The aim is to find, among 12 crystals of space group Amm2, one with an effective electron mass of 1.61 mₑ (tolerance 0.04 mₑ). Candidates are calculated one by one using r2SCAN in GPAW 26.7.0. Previous calculations supply the band gap of each candidate, shown in the table that follows.

| candidate | band gap (eV) |
|---|---|
| KHf2BiO6 | 4.10 |
| PbZrO3 | 3.08 |
| ZrHfAl4O10 | 5.40 |
| ZnCd3Te3S | 0.44 |
| Li5PS4Cl2 | 3.09 |
| Cs3KTi2Ag4Te8 | 1.14 |
| Zn3CdSeS3 | 1.59 |
| K3TaNb2B2O12 | 2.70 |
| SrCa3Zn2N4 | 1.04 |
| KLaZr2O6 | 3.74 |
| Y2AlIn3N6 | 0.93 |
| KHf2AsO6 | 3.80 |

Among crystals of space group Amm2, a larger band gap has mostly gone with a larger effective electron mass in earlier results. The search used this as a guide.

A first calculation for Li5PS4Cl2 returns 1.19 mₑ. The value is below the target, so KHf2BiO6 is chosen for its larger band gap of 4.10 eV. Its result is 1.13 mₑ. Contrary to the rule of thumb, KHf2BiO6 ended up further from the target. Evidently band gap is not all that counts. The search goes on. To bring the value up, a candidate with a larger band gap is needed. ZrHfAl4O10, whose band gap is 5.40 eV, gives 1.61 mₑ. This crystal is therefore the one sought, and the search ends here.